Among 11 point defects in crystals that contain antimony, one with a defect formation energy of 1.663 eV is sought. The tolerance is 0.080 eV. Candidates are calculated one after another with PET-OMat-S+D3(BJ) in UPET 0.3.1.

The following table gives the outward shift of the neighbours of each candidate. The values come from earlier calculations.

| candidate | crystal structure | defect | mean outward shift of neighbours (Å) |
|---|---|---|---|
| Sb4Te5Se | R-3m | Te vacancy (site 1 of 3), cell of 29 atoms | −0.1 |
| Sb6Te8Se | Cm | Sb vacancy (site 1 of 6), cell of 29 atoms | 0.0 |
| Al2GaSb2As | Imm2 | Sb vacancy, cell of 29 atoms | −0.3 |
| AlInBiSb | R3m | In-on-Sb antisite, cell of 28 atoms | 0.0 |
| SbSeBr | Pnma | Br-on-Se antisite, cell of 24 atoms | 0.1 |
| In5Sb3As2 | R3m | In vacancy (site 5 of 5), cell of 29 atoms | −0.7 |
| AlSb | Cmc2_1 | Al-on-Sb antisite, −1% biaxial strain in the (10-10) plane, cell of 32 atoms | −0.1 |
| Y4Bi3Sb | Pm-3m | Bi-on-Sb antisite, cell of 32 atoms | 0.0 |
| SbSeI | Pnma | I vacancy, cell of 23 atoms | 0.1 |
| NaSbTe2 | R-3m | Sb vacancy, cell of 27 atoms | 0.0 |
| GaInSb2 | P-4m2 | Sb vacancy (next to 4 In), cell of 23 atoms | −0.3 |

The choice of candidates is guided by earlier results. For point defects in crystals that contain antimony, those with a larger outward shift of the neighbours mostly have a lower defect formation energy.

The search starts with the Sb vacancy in Al2GaSb2As. The result is 2.957 eV. This is above the target. The next crystal is the Br-on-Se antisite in SbSeBr, whose outward shift of the neighbours of 0.1 Å is larger. It gives 0.030 eV. The result is too low. So the search turns to a smaller outward shift of the neighbours. The choice is the Te vacancy in Sb4Te5Se, at −0.1 Å. Its result is 1.662 eV. The tolerance is met. The search ends after three runs.